Among 16 crystals that contain sulfur, one is sought whose density equals 4.743 g/cm³ to within 0.100 g/cm³. Calculations with RPBE in GPAW 26.7.0 are made for a single candidate at a time.

The candidates, with their previously known mean atomic masses, are these:

| candidate | structure | mean atomic mass (u) |
|---|---|---|
| BeS | zinc blende | 21 |
| HgPbS2 | P-4m2 | 118 |
| Ge4Te3S | Pm-3m | 88 |
| GeS | rock salt | 52 |
| Zn2SeS | P-4m2 | 60 |
| CdZnS2 | P-4m2 | 60 |
| Zn4Se3S | P-43m | 66 |
| Ge4TeS3 | Pm-3m | 64 |
| CdHgS2 | P-4m2 | 94 |
| ZnCd2SeS2 | P3m1 | 72 |
| Zn4SeS3 | P-43m | 55 |
| ZnBeS2 | P-4m2 | 35 |
| Zr3Te2S | R32 | 93 |
| PbS | rock salt | 120 |
| YTlS2 | R-3m | 89 |
| ZnS | zinc blende | 49 |

The choice is guided by earlier results for crystals that contain sulfur, in which a higher mean atomic mass usually accompanies a higher density.

1. Zn2SeS is taken first, and its density is 4.441 g/cm³.
2. This is too low, so a crystal with a higher mean atomic mass comes next: Zn4Se3S, whose mean atomic mass is 66 u. It gives 4.687 g/cm³.

This meets the target of 4.743 g/cm³ to within tolerance, and the search among the crystals ends.